For TaW3Se8 (Pmm2), where does the volume per atom hit 20.80 Å³, to within 0.01 Å³, as we vary the share of W replaced by Mo? We find out with rev-vdW-DF2 in VASP. What we have to work with is a fixed set of settings, namely 0, 33.3, 66.7 and 100 %.

Beginning at 33.3 %, the result is 20.87 Å³. That is too high, and from a single run we can't tell which way to move, so the second run goes at 66.7 %. It gives 20.83 Å³.

From the last two runs, a straight line suggests about 92 %. So 100 % is next, being the nearest we have, and it comes out at 20.80 Å³. That is close enough, and with three runs made the search is finished.

The following table lists each of these runs, from the first one to the last.

```
share replaced (%)	volume per atom (Å³)
33.3	20.87
66.7	20.83
100	20.80
```